At which biaxial strain in the (0001) plane does the density of TaWSe4 (P-3m1) reach 8.865 g/cm³, within 0.010 g/cm³? This is determined here through rev-vdW-DF2 calculations in VASP. The runs were restricted to -0.5, 0, +0.5 and +1 %, and no other settings can be evaluated.

A first calculation is made at 0 %, with the result 8.827 g/cm³.

At this stage the result is too low. It is known that stretching a crystal usually lowers its density. The search therefore moves to -0.5 %, where the value is 8.890 g/cm³. No available setting meets the tolerance. The target of 8.865 g/cm³ lies between the results for -0.5 % and 0 %, which are neighbouring settings, yet neither result is close enough. The nearest is -0.5 %, with 8.890 g/cm³. Linear interpolation between the two results reaches the target at about -0.30 %.